You wanted to know at which biaxial strain in the (0001) plane B3Sb2P (P3m1) has a minimum direct gap of 0.665 eV, to within 0.020 eV. I ran PBEsol in VASP 6.6.1 at several settings to find out. Only -1, 0, +1 and +2 % are available as settings for these runs.

The run at +1 % came first, with 0.808 eV. The value was above the target, so I added a run at -1 % to see the direction. That gave 1.075 eV. The last two runs, joined by a straight line, point to roughly +2.1 %. I used +2 %, the closest available, and it gave 0.677 eV. That was close enough, so the search ended after three runs.